Finding the share of In replaced by Ga that gives a target mean nearest-neighbour distance for InSe (single layer)

Calculations with PET-OMat-S+D3(BJ) in UPET were used to find the share of In replaced by Ga at which the mean nearest-neighbour distance of InSe (single layer) is 2.466 Å, within 0.006 Å. Only 0, 25, 62.5, 87.5 and 100 % can be run, and nothing in between.

I began at 0 % and got 2.665 Å. Result of the first run is too high, and it was taken at the outermost setting. The search therefore continues on the only side left, with 62.5 %, giving 2.502 Å. A straight-line estimate through the last two runs gives about 76 %. Running the nearest setting, 87.5 %, yields 2.479 Å.

That step went the right way but not far enough, so next is 100 %: 2.464 Å. That is within the tolerance of the target, so the search stops here after four runs. If exactly 2.466 Å is wanted, interpolating the runs gives roughly 98.3 %.

The table below lists every run from this procedure in the order it was carried out.

| share replaced (%) | mean nearest-neighbour distance (Å) |
|---|---|
| 0 | 2.665 |
| 62.5 | 2.502 |
| 87.5 | 2.479 |
| 100 | 2.464 |